Finding the share of Cl replaced by Br that gave Cs3P2Cl9 (P-3m1) a set lattice parameter c

Aim of this series: the share of Cl replaced by Br giving Cs3P2Cl9 (P-3m1) a lattice parameter c of 9.15 Å within 0.02 Å, found from runs with r2SCAN in VASP. Settings available for the runs: 0, 11.1, 44.4, 77.8 and 100 %. Nothing in between could be run.

Started at 0 %. Result: 8.88 Å.

The result of the first run, made at an end of the range of settings, was too low. That left only the settings on one side. 44.4 % was tried next and gave 9.15 Å.

That met the target within the tolerance. The search was closed after two runs.